**Selection from tin vacancies by defect formation energy**

Which of 11 tin vacancies has a defect formation energy of 9.26 eV within 0.30 eV? To answer this, the defect formation energy was calculated candidate by candidate using MACE-MPA-0+D3(BJ) in MACE 0.3.16. The table below lists the outward shift of the neighbours of each candidate as known from earlier calculations.

```
candidate,crystal structure,defect,mean outward shift of neighbours (Å)
Zn2SnO4,spinel,"Sn vacancy, cell of 27 atoms",0.173
ZrSnSeS3,P3m1,"Sn vacancy, cell of 23 atoms",0.020
SiSnC2,P3m1,"Sn vacancy (site 1 of 3), cell of 35 atoms",0.062
HfSnSe4,P-3m1,"Sn vacancy, cell of 23 atoms",-0.034
BaSnO3,cubic perovskite,"Sn vacancy, cell of 39 atoms",0.071
CdSnO3,R32,"Sn vacancy, cell of 29 atoms",0.200
HfSn3O8,Cmmm,"Sn vacancy (site 1 of 2), cell of 23 atoms",0.115
Ba2ZrSnO6,Fm-3m,"Sn vacancy, cell of 39 atoms",0.049
Sn2Se3S,P3m1,"Sn vacancy (next to 6 Se), cell of 23 atoms",-0.040
ZnSnO3,R32,"Sn vacancy, cell of 39 atoms",0.158
HfPtSnSe6,P3m1,"Sn vacancy, cell of 35 atoms",-0.154
```

Within tin vacancies, earlier results link a larger outward shift of the neighbours to a higher defect formation energy in most cases. The candidates were chosen on this basis.

The search starts with the Sn vacancy in Sn2Se3S, which gives 2.90 eV. This is below the target, so a crystal with a larger outward shift of the neighbours was chosen next: the Sn vacancy in ZnSnO3, whose outward shift of the neighbours is 0.158 Å. It gives 9.25 eV. With this result within the tolerance, the search is complete. It required two runs.